# Finding the biaxial strain in the (001) plane that gives AlB2PN2 (I-4m2) a chosen minimum direct gap

Calculations with PBEsol in VASP are used to find at which biaxial strain in the (001) plane the minimum direct gap of AlB2PN2 (I-4m2) equals 1.15 eV, within 0.01 eV. Calculations are available only at -2.4, -1.2, 0, +1.2 and +2.4 %.

At 0 %, the first calculation gives 1.10 eV.

As the value falls short of the target and the direction is not yet known, the next run is at +2.4 %. It gives 1.19 eV.

A straight line through the last two runs reaches the target at about +1.3 %. The nearest available setting is +1.2 %, which gives 1.15 eV.

The target is reached within the tolerance, and the search finishes here.